## Finding a target density of states near the Fermi level among crystals of four elements

We search among 17 crystals of four elements for one with a density of states near the Fermi level of 0.24 states/eV per atom. A difference of 0.03 states/eV per atom is allowed. Each candidate is calculated in turn with PW91 in FLEUR MaX-R8.1. The structures used here come from an earlier relaxation with r2SCAN.

The known values of the mean atomic mass are these:

| candidate | structure | mean atomic mass (u) |
|---|---|---|
| ZrTaWSi6 | P2 | 69.39 |
| AlGaAsN | Pmm2 | 46.41 |
| Ba2TiTaO6 | P4/mmm | 59.95 |
| ZrHf2Ti2N5 | Imm2 | 61.40 |
| ScTaZnPt | P4mm | 121.59 |
| Ta2VMoC4 | C2/m | 69.60 |
| SnGeSiC | Pmm2 | 57.86 |
| ZrTaMoSi6 | P2 | 59.63 |
| Zr3TaAl2C2 | P3m1 | 66.58 |
| Hf2TiMoSi4 | Pmmm | 76.64 |
| ZrTaVSi6 | P2 | 54.63 |
| ZrTaZnPt | P4mm | 133.16 |
| TiTaNbMo3 | Cmm2 | 101.60 |
| MgCdSn2S4 | Cmmm | 62.80 |
| ZrTiTa2Si2 | Amm2 | 92.86 |
| HfMo2CN2 | P3m1 | 68.40 |
| Zn2PbSbP | P4mm | 98.14 |

Among crystals of four elements, a higher mean atomic mass mostly goes with a higher density of states near the Fermi level. Earlier results show this. It guides our choice.

The first candidate is ScTaZnPt. Its density of states near the Fermi level comes out as 0.70 states/eV per atom. This lies above the target. So we move to a lower mean atomic mass. Hf2TiMoSi4 has 76.64 u and gives 0.61 states/eV per atom. The value is above the target. Next comes AlGaAsN, whose mean atomic mass is lower at 46.41 u. The result is 0.12 states/eV per atom. Linear estimate puts the mean atomic mass at about 53.81 u, so ZrTaVSi6 (54.63 u) is next. It gives 0.27 states/eV per atom. This crystal meets the target of 0.24 states/eV per atom. The search ends after four runs.